This entry records the search for a crystal, among 13 crystals that contain tungsten, with a formation energy of −2.4303 eV/atom, within 0.1000 eV/atom. The formation energy is calculated with PBE in GPAW, one candidate at a time. Each candidate is listed below with its previously known mean atomic mass.

\begin{tabular}{lrr}
\hline
candidate & structure & mean atomic mass (u) \\
\hline
TiWO4 & P2/c & 49.28 \\
NiIrW2 & Pmm2 & 154.65 \\
NbW2Si6 & C2/m & 69.90 \\
ZrWO5 & I4mm & 50.72 \\
TiAlW2 & P4/mmm & 110.63 \\
HfWSi2 & P4/mmm & 104.62 \\
Ti2TaCo8W & P3m1 & 77.67 \\
BaWF6 & Fm-3m & 54.39 \\
W2MoSi5Ge & P1 & 75.19 \\
WMoN2 & Pnnm & 76.95 \\
TaW2 & I4/mmm & 182.88 \\
WGeO5 & Pmc2\_1 & 48.07 \\
TiTaW2 & Cmm2 & 149.12 \\
\hline
\end{tabular}

Among crystals that contain tungsten, earlier results indicate that a higher mean atomic mass mostly goes with a higher formation energy. The choice of candidates follows this trend. The first candidate is TiTaW2, whose formation energy comes out as 0.0083 eV/atom. Too high, so TiWO4 is tried next, with a lower mean atomic mass of 49.28 u. Its result is −2.3897 eV/atom. This crystal therefore meets the target of −2.4303 eV/atom within the tolerance and is the one sought.